At which biaxial strain in the plane normal to [001] does the band gap of Cs2AgBiBr6 (Fm-3m) reach 0.86 eV, within 0.01 eV? Calculations with LDA in the unnamed plane-wave code should answer this. Only a fixed set of settings can be run here: 0, +0.75, +1.5, +2.25 and +3 %.

Run one is at 0 % and yields 0.94 eV. Too high on the first run, at the edge of the range. Only one direction is left to search. With +1.5 %, the result is 0.86 eV. Good enough. The search is finished.